## Finding the biaxial strain in the (001) plane that gives Ta2O5 (Pmm2) a chosen minimum direct gap

We look for the biaxial strain in the (001) plane at which the minimum direct gap of Ta2O5 (Pmm2) reaches 2.670 eV, within 0.010 eV, using PBE in GPAW. Any run has to use one of -2, -1, 0, +1 and +2 %.

Starting at -2 %, the calculation yields 2.759 eV. Starting from an extreme setting left just one direction open once the first value proved too high. Next in line is 0 %, which yields 2.667 eV. The target of 2.670 eV is thus met within the tolerance after two runs. By interpolation, the setting for exactly 2.670 eV is about -0.07 %.